## Biaxial strain in the (100) plane required for a target mean nearest-neighbour distance in RbRu2Ge2 (Fddd)

The target is a mean nearest-neighbour distance of 2.6424 Å for RbRu2Ge2 (Fddd), within 0.0030 Å, and the setting to be found is the biaxial strain in the (100) plane. All runs use PBE in GPAW. Only the settings -2, -1, 0, +1 and +2 % can be used for the calculations.

The first run, at 0 %, gives 2.6153 Å.

The value so far is too low. Since stretching a crystal usually moves its atoms apart, the next run moves to +1 %, which gives 2.6294 Å.

From the last two runs, a linear estimate places the target near +1.9 %. The run at +2 %, the nearest available setting, gives 2.6441 Å.

At +2 %, the result is 2.6441 Å, which meets the target. The search took three runs.